The question is at which biaxial strain in the (0001) plane the volume per atom of Ta3Nb2VN6 (P3) reaches 10.856 Å³, within 0.020 Å³. We answer it with MACE-MPA-0 calculations in MACE 0.3.16. For this question, the choice is limited to -1.2, 0, +1.2 and +2.4 %, since those are the only settings at which runs are possible.

We start at 0 %. This gives 11.002 Å³. The current value is too high, and stretching a crystal usually gives it more volume. This points to -1.2 % as the next setting. The run gives 10.842 Å³. That meets the target within the tolerance, which ends the search after two runs. An interpolation between the runs places an exact 10.856 Å³ at about -1.10 %.